## Finding the pressure that gives GaInSbP (P3m1) a wanted maximum zone-centre phonon frequency without LO shift

We want the maximum zone-centre phonon frequency without LO shift of GaInSbP (P3m1) to come to 365.94 cm⁻¹, within 2.00 cm⁻¹, by changing the pressure. Calculations with PBEsol in Quantum ESPRESSO show when it does. Keep in mind that runs can be done at 0, 1.5, 3 and 6 GPa and nowhere in between.

The search begins at 0 GPa, which gives 328.88 cm⁻¹. The first result, taken at an end of the range, was too low. That leaves settings on one side only, so we go on with 3 GPa, which yields 349.46 cm⁻¹. From the last two runs, a linear estimate puts the target at about 5.4 GPa. At 6 GPa, the nearest available setting, the result is 366.44 cm⁻¹. That is close enough to 365.94 cm⁻¹, so we stop.

All runs described so far are collected in the following table in the order of calculation.

```
pressure (GPa)  max. phonon at Γ, no LO shift (cm⁻¹)
0                                             328.88
3                                             349.46
6                                             366.44
```